## Finding the pressure that gives CuBiSeO (P4/nmm) the density we want

Our goal here is a density of 10.304 g/cm³ for CuBiSeO (P4/nmm), within 0.070 g/cm³. We vary the pressure and calculate each setting with PET-OMat-S+D3(BJ) in UPET. Here the calculations cover 0, 4, 8 and 16 GPa and no other settings.

Running first at 0 GPa, we get 9.011 g/cm³.

Right now we are too low. Here the physics helps: pressure raises the density. That points us to 8 GPa, which gives 9.758 g/cm³.

A straight line through the last two runs hits the target at about 13.8 GPa. The nearest setting we can use is 16 GPa, and it gives 10.336 g/cm³.

We now hit 10.304 g/cm³ within the tolerance, which finishes the search after three runs.

Below, the runs appear in the order we made them, each one as described above.

| pressure (GPa) | density (g/cm³) |
|---|---|
| 0 | 9.011 |
| 8 | 9.758 |
| 16 | 10.336 |